## Tuning the minimum direct gap of Al2SbAs (P-4m2) by biaxial strain in the (001) plane

My aim in this section is to find the biaxial strain in the (001) plane at which Al2SbAs (P-4m2) attains a minimum direct gap of 0.746 eV, to within 0.002 eV. The calculations were done with PBE, using SIESTA. The available data are limited to the settings -2, -1, 0, +1 and +2 %.

At 0 %, the starting point, the result is 0.737 eV.
This is too low. Since one run does not tell me in which direction to move, I made a second run at -1 %, which gives 0.745 eV.
This lies within the tolerance of the target, so I end the search here, after two runs.